The pressure at which GaCuSeS (Cc) reaches a given density

The task here is to find the pressure at which the density of GaCuSeS (Cc) comes to 5.203 g/cm³, within 0.020 g/cm³. We answer it by calculation with PET-OMat-S+D3(BJ) in UPET 0.3.1. We are restricted to the settings 0, 2, 4 and 8 GPa, since these are the only ones for which calculations can be run.

Starting at 0 GPa, we find 5.080 g/cm³.

The value so far is too low. Since pressure raises the density, the next setting lies on the side that corrects this, and it is 2 GPa. It gives 5.208 g/cm³.

That is within the tolerance, and the search stops here.